Volume per atom of Se (C2/m) as a function of pressure

For Se (C2/m), the pressure is to be found at which the volume per atom equals 21.8 Å³ to within 0.1 Å³. The question is answered by calculations with r2SCAN, using VASP. No settings other than 0, 1.5, 3, 4.5 and 6 GPa were considered in the calculations.

At 4.5 GPa, the first run yields 21.4 Å³.
The next run used 3 GPa, which gave 21.8 Å³. This setting was chosen on the side indicated by physics, since pressure lowers the volume per atom and the preceding value was too low.
The deviation from the target is within the tolerance. The search was therefore closed.